This search looks for the biaxial strain in the (0001) plane at which the mean nearest-neighbour distance of WMoN2 (P3m1) equals 1.993 Å, with a tolerance of 0.002 Å. The calculations are done with PET-MAD-S 1.6 in UPET 0.3.1. Only the settings -4.5, -3, -1.5 and 0 % can be computed.

At 0 %, the starting point, the result is 1.976 Å. A value too low at the extreme setting leaves settings on one side only. Of these, −1.5 % comes next. Its result is 1.992 Å. This meets the tolerance. The search is complete.